There are 12 crystals of space group C2/m to choose from, and the aim is a minimum direct gap of 0.70 eV, within 0.10 eV. Each candidate's minimum direct gap is computed separately at the SCAN level in VASP 6.6.1. Structural relaxation had been carried out in advance with PBEsol. For each candidate, the mean atomic mass is available beforehand, as shown below.

| candidate | mean atomic mass (u) |
|---|---|
| Al5InN6 | 27.8 |
| Si3SnO8 | 27.6 |
| Pb4TeSeS2 | 137.4 |
| GaInO3 | 46.5 |
| CdCu2SnO4 | 52.8 |
| HfTi3O8 | 37.5 |
| Sc4AlN5 | 27.7 |
| Sc5InN6 | 35.3 |
| LaTaSn2O6 | 65.3 |
| HfSi3O8 | 32.6 |
| K4NiPdAs4 | 62.1 |
| LiNbO3 | 29.6 |

The choice is guided by earlier results for crystals of space group C2/m, in which the minimum direct gap is mostly smaller where the mean atomic mass is higher. For GaInO3, the first crystal calculated, the minimum direct gap is 2.30 eV. Being too high, the result points towards a higher mean atomic mass. The choice falls on LaTaSn2O6 (65.3 u), which gives 2.26 eV. The value lies above the target, and Pb4TeSeS2, whose mean atomic mass of 137.4 u is higher, is tried next. The result is 0.63 eV. As the value lies within the tolerance of the target, this crystal is the one sought, found after three runs.